# Locating a target effective electron mass among crystals of space group P-3m1

Among 8 crystals of space group P-3m1, one with an effective electron mass of 0.55 mₑ, within 0.01 mₑ, is sought. Candidates are calculated one at a time with PW91 in GPAW 26.7.0. The crystal structures had been relaxed beforehand with PBE. Earlier calculations supply the minimum direct gap of the candidates, which the table below collects.

| candidate | minimum direct gap (eV) |
|---|---|
| Na2PtC2 | 0.4 |
| Rb2PtC2 | 1.1 |
| Sc2GaInO6 | 2.0 |
| Sc2GaInS6 | 0.4 |
| BaSr2MgGe2O8 | 3.8 |
| K2PtC2 | 1.0 |
| MgPb2Br6 | 2.9 |
| BaSr2MgSn2O8 | 2.2 |

The choice is guided by earlier results for crystals of space group P-3m1, in which the effective electron mass is mostly larger where the minimum direct gap is larger. First, Rb2PtC2 is calculated, giving 0.30 mₑ. The result is too low, which points to a larger minimum direct gap. The next candidate is therefore MgPb2Br6, with a minimum direct gap of 2.9 eV, and it gives 0.55 mₑ. This is the crystal in question, and no further candidates need be examined.